At what biaxial strain in the (10-10) plane does the strain normal to the plane of BaAg2S2 (P-3m1) reach 1.5 %, to within 0.3 %? We answer this with calculations using PBEsol in ABINIT 10.8.3. Calculations can only be run at the following settings: -3, -1.5, +1.5 and +3 %.

The first run, at +1.5 %, gives −1.3 %.

The value so far is too low. Since a crystal that is stretched in a plane usually gets thinner across it, the next setting should be −1.5 %, which gives 1.3 %.

As this falls within the tolerance, we stop the search, having made two runs in total.